Mean nearest-neighbour distance of KMgF3 (cubic perovskite) as a function of biaxial strain in the (001) plane

This entry determines the biaxial strain in the (001) plane at which KMgF3 (cubic perovskite) attains a mean nearest-neighbour distance of 2.150 Å, within a tolerance of 0.001 Å. The calculations use r2SCAN+rVV10 and were run in VASP 6.6.1. Calculations can be performed only at the following settings: 0, +0.8, +1.6 and +2.4 %.

At 0 %, the starting point, the result is 2.140 Å. At this stage the result is too low. It is known that stretching a crystal usually moves its atoms apart, and the search therefore moves to +1.6 %, where the value is 2.148 Å. Since the last result approached the target without reaching it, the setting is moved further on, to +2.4 %, yielding 2.153 Å. No available setting meets the tolerance. The results for +1.6 % and +2.4 %, which are neighbours, enclose the target of 2.150 Å, and linear interpolation between them places it at about +1.92 %. The nearest result is that of +1.6 %, namely 2.148 Å.